Selecting from crystals that contain hafnium by formation energy

Which of 13 crystals that contain hafnium has a formation energy of −2.843 eV/atom, within 0.080 eV/atom? We calculate the formation energy one candidate at a time with r2SCAN+rVV10 in the unnamed code.

Known values of mean atomic mass for all candidates are given below.

| candidate | mean atomic mass (u) |
|---|---|
| Hf2InN (P6_3/mmc) | 121.45 |
| HfZnN2 (P3m1) | 67.97 |
| ZrHf2Pb3O9 (Pmm2) | 80.92 |
| CaHfAl2O6 (R32) | 36.85 |
| HfTiPb2O6 (P4mm) | 73.68 |
| Hf4Te3Se3S2 (P3m1) | 116.48 |
| MgHfAl2O6 (R32) | 35.28 |
| HfPdS4 (P2/m) | 68.86 |
| HfAl2PbO6 (R32) | 53.56 |
| Zr3HfSe12 (Cm) | 87.49 |
| HfSiSn2O8 (P2) | 47.67 |
| HfNb3O8 (Imm2) | 48.77 |
| Hf2VWO8 (Cmmm) | 59.98 |

Among crystals that contain hafnium, a higher mean atomic mass has mostly gone with a higher formation energy in earlier results, and this guides the search. For HfNb3O8, the first candidate, the formation energy is −3.044 eV/atom. To raise the result, the next candidate has a higher mean atomic mass: HfAl2PbO6 at 53.56 u, yielding −2.846 eV/atom. With this result, the crystal matching −2.843 eV/atom is found.